### Biaxial strain in the (001) plane needed for a chosen in-plane stress in W3Mo2N5 (Cm)

We look for the biaxial strain in the (001) plane at which W3Mo2N5 (Cm) has an in-plane stress of 6.040 GPa. A deviation of up to 0.600 GPa is accepted. Each run is an r2SCAN calculation with VASP. Runs can be done at -1, -0.5, +0.5 and +1 % and nowhere else. Any answer has to come from one of these settings.

Starting point: -1 %. This gives -6.731 GPa. The last result is too low. The relevant physics is that more stretching needs more tensile stress. -0.5 % lies on the side this suggests. Its result is -3.336 GPa. From a linear estimate, the target lies at about +0.88 %. We pick +1 %, the nearest available setting, and get 6.235 GPa. This matches 6.040 GPa within the tolerance. No further runs are needed.